## Locating a prescribed maximum zone-centre phonon frequency without LO shift among crystals that contain iodine

A search was undertaken among 11 crystals that contain iodine for a maximum zone-centre phonon frequency without LO shift of 56.7 cm⁻¹, within 5.0 cm⁻¹. Candidates are treated individually, with PET-MAD-S 1.6 in UPET.

The mean nearest-neighbour distance of each candidate is known from earlier calculations and is listed below.

\begin{tabular}{lr}
\hline
candidate & mean nearest-neighbour distance (Å) \\
\hline
Tl6I3N (Fm-3m) & 2.9561 \\
MgZnI4 (I4\_1/amd) & 3.2111 \\
Au4IN (I-4m2) & 2.2407 \\
Li4AgI5 (I4/mmm) & 2.9827 \\
CsInI4 (Cmmm) & 3.0498 \\
BaSrI2F2 (R-3m) & 2.9687 \\
Ge4As2IBr (Cm) & 2.7321 \\
CsI (CsCl type) & 3.9838 \\
Li2SnPbI6 (P4/mmm) & 3.3711 \\
KNaAgI3 (Pmm2) & 3.0573 \\
NaAg3I4 (P-43m) & 2.8777 \\
\hline
\end{tabular}

The choice among the candidates draws on earlier results for crystals that contain iodine, in which those with a larger mean nearest-neighbour distance mostly have a lower maximum zone-centre phonon frequency without LO shift. The first candidate is Li2SnPbI6, whose maximum zone-centre phonon frequency without LO shift comes out as 128.5 cm⁻¹. Because the result is too high, a candidate with a larger mean nearest-neighbour distance followed, namely CsI with 3.9838 Å. The calculated value is 58.5 cm⁻¹. This identifies the crystal sought, and no further candidates need to be examined.